# The longitudinal speed of sound of crystals of space group Cm: a targeted search

The question addressed here is which of 12 crystals of space group Cm reaches a longitudinal speed of sound of 8.716 km/s, allowing a deviation of 0.200 km/s. Candidates were calculated singly with SevenNet-0+D3(BJ) in SevenNet 0.13.0.

The known mean atomic masses of the candidates are as follows.

```
candidate       mean atomic mass (u)
Al2GaB3N6                       20.0
La2SiGeO7                       44.6
AlIn2PN2                        52.6
Zn3CdO4                         46.6
In2Cd3GeO8                      54.8
In2SiGeO7                       40.2
Mg2ZrTi3O10                     27.7
HgCdTe2                        142.1
Zn5HgSe2S4                      67.8
AlGaSe3                         66.7
ScGa2InO6                       39.5
NaLi3Ta2Nb2O12                  39.2
```

In earlier results for crystals of space group Cm, crystals with a higher mean atomic mass have mostly shown a lower longitudinal speed of sound. This observation is used to choose among the candidates.

A first calculation on AlGaSe3 yields 4.050 km/s. The next candidate is Al2GaB3N6, selected for its lower mean atomic mass of 20.0 u, since the previous value was too low. Its result is 9.960 km/s. Linear estimate from the last two results: a mean atomic mass of about 29.8 u. The closest remaining candidate is Mg2ZrTi3O10, at 27.7 u. It gives 7.831 km/s. With three runs completed, the search is closed without a result. The wanted crystal is expected to have a mean atomic mass somewhere between 20.0 u and 27.7 u, according to the results and the rule followed throughout, and no untried candidate meets this condition. The closest value was 7.831 km/s, found for Mg2ZrTi3O10.